## Setting the biaxial strain in the (001) plane to match a wanted minimum direct gap for Li4AlGa3O8 (P1)

Goal of this workflow: a minimum direct gap of 4.273 eV (within 0.007 eV) for Li4AlGa3O8 (P1), reached by adjusting the biaxial strain in the (001) plane. Each run is an SCAN calculation in VASP. The structures used here were relaxed beforehand with r2SCAN. The settings available for a run are -2.4, -1.2, 0, +1.2 and +2.4 %, and nothing in between.

At −1.2 %, the first calculation comes out at 4.288 eV.

This is too high. To find out which way the value moves, we make a second run at −2.4 % and get 4.300 eV.

Drawing a straight line through the last two points puts the target near +0.3 %. We run at 0 %, the closest setting we can use, and get 4.270 eV.

That is close enough to 4.273 eV, and the search ends after three runs.

For reference, here are all of the runs from this section in the order they were made.

```
strain (%),minimum direct gap (eV)
-1.2,4.288
-2.4,4.300
0,4.270
```